For Hf2SiSnO8 (I-4m2), the aim is to find the strain along [110] under uniaxial stress at which the volume per atom comes to 12.010 Å³ within 0.007 Å³. Calculations with r2SCAN, carried out in the unnamed code, settle the matter. The search is confined to the settings -2.4, -1.2, 0, +1.2 and +2.4 %, since these are the only ones at which a run can be made.

Starting at +1.2 %, one obtains 11.976 Å³.

It is known that stretching a crystal usually gives it more volume. With the current value too low, this fixes the side on which the search must continue, and the run with +2.4 % returned 12.010 Å³.

The result falls within the tolerance of the target, and the search is complete after two runs.